The biaxial strain in the (0001) plane that brings the minimum direct gap of HfSnS4 (P-3m1) to 2.023 eV ± 0.008 eV is sought, using r2SCAN in VASP 6.6.1. All structures had been relaxed with PBE+D3(BJ) before these calculations. The available settings are limited to -1.2, 0, +1.2 and +2.4 %. No other values can be run.

Run 1 is at −1.2 %: 1.894 eV. The opening run at the end of the available range fell short of the target. With one side excluded, +1.2 % is tried next. It gives 2.018 eV. This is close enough to 2.023 eV. The search is complete.